**Which biaxial strain in the (10-10) plane gives Ti2Ta2NbC5 (R3m) the volume per atom we want**

Take Ti2Ta2NbC5 (R3m). Which biaxial strain in the (10-10) plane gives it a volume per atom of 10.922 Å³, to within 0.010 Å³? We'll find out by running PBE in VASP. Runs are possible at -0.5, 0, +0.5 and +1 %. That's the full list.

Start with 0 %. It comes out at 10.848 Å³. The last value was too low. We know stretching a crystal usually gives it more volume. That tells us the side to search. +0.5 % is next, and it gives 10.927 Å³. That is inside the tolerance. We end the search after two runs.